At what biaxial strain in the (0001) plane does the strain normal to the plane of MgHgS2 (R3m) come to 1.5 %, give or take 0.3 %? This search answers the question with PBEsol calculations run in VASP. Runs are available at -3, -1.5, +1.5 and +3 % and at no other settings.

We begin at -3 % and obtain 2.9 %. The value obtained so far is too high. Since a crystal that is stretched in a plane usually gets thinner across it, the next run uses -1.5 %, which gives 1.4 %. This is within the tolerance, so the search is complete. An interpolation between the runs suggests that the value would be exactly 1.5 % at about -1.60 %.